### Finding a crystal with a given lattice parameter c among crystals of space group I-42d that contain selenium

The aim is to find a crystal among 10 crystals of space group I-42d that contain selenium whose lattice parameter c is 10.856 Å, accurate to 0.100 Å. Candidates are run one at a time with LDA in SIESTA. The mean atomic mass of all candidates is already available, as shown in the following table.

```
candidate  mean atomic mass (u)
GaAgSe2                      84
LiAlSe2                      48
MgIn2Se4                     81
AlAgSe2                      73
InAgSe2                      95
NaAlSe2                      52
TlCuSe2                     106
NaGaSe2                      63
MgCdSe2                      74
InCuSe2                      84
```

Among crystals of space group I-42d that contain selenium, a higher mean atomic mass has mostly gone with a larger lattice parameter c in earlier results. We use this to choose the next candidate.

We start with InAgSe2, which gives 11.843 Å. Since the value is too high, a crystal with a lower mean atomic mass comes next. That is MgIn2Se4, at 81 u, and it yields 8.292 Å. Since the value is too low, a crystal with a higher mean atomic mass comes next. That is GaAgSe2, at 84 u, and it yields 10.954 Å. The target is reached with GaAgSe2, at 10.954 Å. The search took three runs.